At which pressure does the lattice parameter c of LiGeBO4 (I-4) reach 6.899 Å, within 0.006 Å? Calculations with rev-vdW-DF2 in CP2K 2026.2 answer this. Calculations are available only at 0, 1.5, 3 and 6 GPa.

The search starts at 0 GPa. This gives 6.957 Å. The result so far was too high. Since pressure usually shortens the lattice parameters, the next run used 1.5 GPa. It gave 6.927 Å. A linear estimate from the last two runs puts the target near 2.9 GPa. The closest setting is 3 GPa, which gives 6.897 Å. This is close enough to the target. The search took three runs in all.